**Picking out one of the films that contain sulfur by its electron affinity**

Our goal is an electron affinity of 3.9 eV, within 0.1 eV, among 10 films that contain sulfur. We compute the electron affinity of one candidate after another with RPBE in GPAW 26.7.0. Before these calculations, we relax the crystal structures with PBE.

The next table collects the band gap for each candidate, as found in earlier calculations.

| candidate | crystal structure | film | band gap (eV) |
|---|---|---|---|
| Zn2CdS3(100) | I-4m2 | 7.9 Å | 2.1 |
| Cs3Na6B3S2O7(100) | – | 9 Å, S at the surface | 1.7 |
| BeS(110) | zinc blende | 8.6 Å | 4.7 |
| Ti2SO3(100) | – | 9 Å, S at the surface | 0.2 |
| PtS(101) | P4_2/mmc | 12.2 Å | 0.5 |
| Ge3TeSeS(010) | Cm | 4.0 Å | 1.1 |
| InCuSeS(11-20) | R3m | 8.0 Å | 0.4 |
| Pb2SeS(11-20) | R-3m | 8.6 Å | 1.4 |
| Zn2SeS(11-20) | P3m1 | 5.9 Å | 2.5 |
| ZnS(110) | zinc blende | 7.7 Å | 2.5 |

Earlier results on films that contain sulfur point to a trend: where the band gap is larger, the electron affinity is mostly smaller. This trend guides the choice.

Our first choice, Ti2SO3(100), yields 6.0 eV. That is too high, so we turn to a crystal with a larger band gap: Zn2SeS(11-20), with 2.5 eV. It gives 3.4 eV. The last two results, on a straight line, place the target at a band gap near 2.1 eV. Zn2CdS3(100) lies closest with 2.1 eV and gives 3.8 eV. The result lies within the tolerance of the target, which makes this the crystal we seek.